# Protocol: the biaxial strain in the (0001) plane needed for a target Fermi velocity of NbSeS (R3m)

Using VASP 6.6.1 with PBE+D3(BJ), I determine at which biaxial strain in the (0001) plane the Fermi velocity of NbSeS (R3m) is 2.37 ×10⁵ m/s, to within 0.01 ×10⁵ m/s. I can run the calculations only at the following settings: -1.6, -0.8, 0, +0.8 and +1.6 %.

At 0 %, the first calculation yields 2.32 ×10⁵ m/s. Too low so far. Since a single point does not tell me the direction, I run at +0.8 % as well and obtain 2.26 ×10⁵ m/s. A straight line through the last two runs reaches the target at about -0.67 %. The nearest available setting is -0.8 %, which gives 2.36 ×10⁵ m/s. This is within the tolerance, so I stop here.